Selecting by work function among films with (110) faces

My question here is which of 12 films with (110) faces reaches a work function of 4.862 eV, with a tolerance of 0.050 eV. I answered it by calculating candidates one after another with PBEsol in VASP.

The table below gives the mean nearest-neighbour distance for each candidate, as obtained in earlier calculations.

| candidate | crystal structure | film | mean nearest-neighbour distance (Å) |
|---|---|---|---|
| CaB6(110) | Pm-3m | 14.6 Å | 1.848 |
| MnNi2Sn(110) | Heusler | 4.2 Å | 2.474 |
| Fe2PdRu(110) | P4/mmm | 8.4 Å | 2.519 |
| ZnIrRuSn(110) | P4mm | 4.4 Å | 2.600 |
| CrB4(110) | Immm | 9.7 Å | 1.775 |
| AlFe2Co(110) | P4/mmm | 7.7 Å | 2.389 |
| TiIrSi2(110) | Pmc2_1 | 8.9 Å | 2.396 |
| CoNi(110) | P4/mmm | 10.3 Å | 2.386 |
| CdAgSb(110) | half-Heusler | 4.6 Å | 2.735 |
| Al2Ru(110) | I4/mmm | 8.8 Å | 2.544 |
| TiCrN2(110) | P4/mmm | 4.2 Å | 1.972 |
| Ti4CuAg(110) | P4/mmm | 4.1 Å | 2.567 |

Among films with (110) faces, a larger mean nearest-neighbour distance has mostly gone together with a smaller work function in earlier results, and I let this guide my choice.

For TiIrSi2(110), the first candidate, I obtain 4.743 eV. The result is below the target. Moving to a smaller mean nearest-neighbour distance, I took AlFe2Co(110), at 2.389 Å, which gives 4.705 eV. Against the tendency I had assumed, AlFe2Co(110) moves the value away from the target. This shows that the mean nearest-neighbour distance does not determine everything. The search continues. Since the value falls short of the target, the next candidate should have a smaller mean nearest-neighbour distance. I chose CoNi(110) (2.386 Å) and obtained 4.889 eV. That matches the target of 4.862 eV, and the search among the crystals is complete.